# Crystals that contain selenium: finding a crystal by its effective electron mass

The question: which of 14 crystals that contain selenium has an effective electron mass of 0.115 mₑ, within 0.020 mₑ? The effective electron mass is calculated with PBEsol+SOC in GPAW 26.7.0, for one candidate at a time. The structures were relaxed beforehand with PBEsol. Below is the minimum direct gap for each candidate. These values come from earlier calculations.

| candidate | structure | minimum direct gap (eV) |
|---|---|---|
| ZnCd3Se2S2 | Cmm2 | 0.748 |
| MgSe | rock salt | 2.381 |
| Zn2SeS | P3m1 | 1.344 |
| Cd2SeS | P3m1 | 0.542 |
| BaSe | rock salt | 1.825 |
| MgSe2 | Pa-3 | 1.717 |
| Na2Se | antifluorite | 1.904 |
| MgScSe2I | I-4m2 | 1.681 |
| CsKMgSe2 | P-4m2 | 1.716 |
| K2Se | antifluorite | 2.163 |
| Mg2SeS | P3m1 | 2.618 |
| GeSe2 | I-42d | 1.542 |
| BeCd3Se2S2 | Cmm2 | 1.218 |
| MgCd3Se2S2 | Cmm2 | 1.092 |

Earlier work on crystals that contain selenium helps here. In those crystals, the effective electron mass mostly rises as the minimum direct gap rises. So we pick candidates accordingly.

1. The first candidate is Zn2SeS. Its effective electron mass comes out at 0.137 mₑ.
2. This is above the target. Next comes BeCd3Se2S2, whose minimum direct gap is smaller: 1.218 eV. It gives 0.138 mₑ.
3. Against the rule of thumb, BeCd3Se2S2 takes us further from the target. The minimum direct gap is clearly not the only factor. We keep going. A smaller minimum direct gap should bring the value down. So we try MgCd3Se2S2, at 1.092 eV. The result is 0.124 mₑ.

This is the crystal we were looking for.